The task is to determine the thickness of a hydrogen-capped film with (001) faces that brings the band gap of Ge (diamond) to 0.75 eV ± 0.08 eV, by calculations with PBE+D3(BJ) in VASP. All structures had been relaxed with PBEsol before these calculations. No setting other than 4.3, 10, 15.6 and 21.3 Å is available for a run.

The search begins at 4.3 Å, which gives 2.13 eV.

A value too high at the extreme setting leaves settings on one side only. Of these, 15.6 Å comes next. Its result is 0.71 eV. The target was 0.75 eV. This result is within the tolerance, so no further run is needed.